Dependence of the density of WS2 (R3m) on strain along [0001] under uniaxial stress

This search determines the strain along [0001] under uniaxial stress that brings the density of WS2 (R3m) to 8.04 g/cm³ (tolerance 0.01 g/cm³). Each run is an LDA calculation in SIESTA 5.4.2. Runs are available only at -1, 0, +1 and +2 %.

At 0 %, the starting point, the result is 8.10 g/cm³. The current value is too high, and stretching a crystal usually lowers its density. This points to +2 % as the next setting. It gives 7.96 g/cm³.

A linear estimate from the last two runs puts the target near +0.9 %. The closest setting available is +1 %, and it yields 8.03 g/cm³. The search is complete after three runs, since this value is within the tolerance.

All runs are collected in the following table, in the order of calculation.

| strain (%) | density (g/cm³) |
|---|---|
| 0 | 8.10 |
| 2 | 7.96 |
| 1 | 8.03 |